At which share of Se replaced by S does the lattice parameter a of Na2MgSe2 (P-4m2) reach 4.4566 Å within 0.0080 Å? Determined by calculations with MACE-MPA-0 in MACE. Calculations can be run at 0, 25, 50, 75 and 100 % and at no other settings.

First run at 75 % gives 4.4946 Å. The value is too high, and the direction is not yet known. A second run at 100 % gives 4.4511 Å. That matches 4.4566 Å within tolerance, and the search stops here, after two runs. The setting for exactly 4.4566 Å, interpolated between runs, is about 96.8 %.